Biaxial strain in the (001) plane required for a target density in Al2GaIn2Sb5 (Cm)

The question is which biaxial strain in the (001) plane brings the density of Al2GaIn2Sb5 (Cm) to 5.293 g/cm³, within 0.020 g/cm³. Calculations with PBEsol in GPAW 26.7.0 answer it. Runs are available only at -4.5, -3, -1.5 and 0 %.

The search begins at 0 %, with a result of 5.166 g/cm³. Stretching a crystal usually lowers its density. With the value too low, the next run uses −3 % and gives 5.350 g/cm³.

A straight line through the last two runs reaches the target at about −2.1 %. The nearest available setting, −1.5 %, gives 5.257 g/cm³. The search stops with no accepted setting. The results for −3 % and −1.5 %, which are neighbouring settings, enclose the target of 5.293 g/cm³, but both miss the tolerance. −1.5 % gives the nearest value, 5.257 g/cm³. A linear estimate places the target near −2.1 %.